### Adjusting the volume per atom of TiWO5 (Pmn2_1) by varying the biaxial strain in the (100) plane

For TiWO5 (Pmn2_1), the biaxial strain in the (100) plane is to be found at which the volume per atom comes to 13.70 Å³ ± 0.03 Å³. Each setting is calculated with PBE in VASP 6.6.1. The possible settings for a run are limited to -1.5, -0.75, 0, +0.75 and +1.5 %, so the answer has to be found among these values.

Run 1 is made at 0 %. It gives 13.55 Å³. So far the result is too low. It is known that stretching a crystal usually gives it more volume. The search therefore continues with +1.5 %, and the calculation returns 13.84 Å³. The last two runs, joined by a straight line, point to roughly +0.78 %. The closest setting that can be used is +0.75 %, and it yields 13.69 Å³. With this the target of 13.70 Å³ is met within the tolerance, and the search is complete.